## Tuning the volume per atom of SnSiO4 (Pc) by biaxial strain in the (001) plane

Target: a volume per atom of 16.69 Å³ for SnSiO4 (Pc), within 0.05 Å³. Setting: biaxial strain in the (001) plane. Method: TPSS in VASP 6.6.1. Calculations are available only at -2, -1, 0, +1 and +2 %.

We start at -2 %. This gives 15.69 Å³. The value so far is too low. Since stretching a crystal usually gives it more volume, the next run uses 0 %. It gives 16.21 Å³.

A linear estimate from the last two runs gives about +1.8 %. We run at +2 %, the closest setting, and obtain 16.71 Å³. It matches the target of 16.69 Å³ within the tolerance. No further runs are needed.